The aim is to find, among 11 crystals of space group Pmma, one with a maximum zone-centre phonon frequency without LO shift of 994.4 cm⁻¹ within 30.0 cm⁻¹. Candidates are calculated one at a time with MACE-MPA-0 in MACE. The table below lists the mean nearest-neighbour distance for each candidate, taken from earlier calculations.

| candidate | mean nearest-neighbour distance (Å) |
|---|---|
| CoPt | 2.61 |
| InAu3O2 | 2.10 |
| InCu3O2 | 1.93 |
| HfNi2Si | 2.44 |
| AlMoN2 | 2.07 |
| CrWO6 | 1.75 |
| AgMo | 2.67 |
| InAg3O2 | 2.13 |
| YHfNO2 | 2.10 |
| NbVN2 | 2.12 |
| Fe3Co2Rh | 2.50 |

Previous calculations on crystals of space group Pmma show a tendency for the maximum zone-centre phonon frequency without LO shift to be lower when the mean nearest-neighbour distance is larger, and this informs the selection. Starting with YHfNO2, the result is 913.4 cm⁻¹. This is too low, so a crystal with a smaller mean nearest-neighbour distance is taken next: AlMoN2, whose mean nearest-neighbour distance is 2.07 Å. It gives 615.9 cm⁻¹. With AlMoN2, the value moved the wrong way, despite the guide. The mean nearest-neighbour distance does not account for everything, and further candidates are calculated. As the value is below the target, CrWO6 is tried next, having a smaller mean nearest-neighbour distance (1.75 Å). It yields 1011.8 cm⁻¹. This crystal is the one sought, and the search ends here.